At which biaxial strain in the (001) plane does the density of CuW (P4/mmm) come to 14.83 g/cm³, within 0.01 g/cm³? Calculations with PBE in Quantum ESPRESSO answer the question. A run is possible at -3, -2, -1 and 0 %, and at no setting in between or beyond.

A first run at 0 % returns 14.64 g/cm³.

The current value is too low, and stretching a crystal usually lowers its density. The search therefore continues with −1 %, where it finds 14.74 g/cm³.

Drawing a straight line through the last two results, we expect the target at about −1.9 %. The run at −2 %, the nearest option, yields 14.83 g/cm³.

This lies within the tolerance, so the search stops.